# Which of the crystals of space group Imm2 that contain arsenic has the wanted transverse speed of sound: work so far

This search covers 11 crystals of space group Imm2 that contain arsenic. The aim is a transverse speed of sound of 2.187 km/s, with a tolerance of 0.030 km/s, and the transverse speed of sound is computed with MACE-MPA-0 in MACE 0.3.16 for one candidate at a time. Below is the mean atomic mass of each candidate, which is available before any of the new calculations.

| candidate | mean atomic mass (u) |
|---|---|
| In4BAsP4 | 67 |
| In3AsP2 | 80 |
| Al3In2Sb4As | 87 |
| Al3Ga2Sb4As | 78 |
| Al3In2As3P2 | 60 |
| Ga3In2As5 | 81 |
| Ga3AsP2 | 58 |
| AlGa2Sb2As | 81 |
| AlGa4As4P | 64 |
| GaIn2AsN2 | 67 |
| In3SbAs2 | 103 |

A useful guide comes from earlier results for crystals of space group Imm2 that contain arsenic: where the mean atomic mass is higher, the transverse speed of sound is mostly lower. We started with Al3Ga2Sb4As, which gives 2.393 km/s. Since the value is too high, we picked Al3In2Sb4As, which has a higher mean atomic mass of 87 u. The result is 2.179 km/s. This crystal meets the target within the tolerance, so no further candidates were needed after two runs.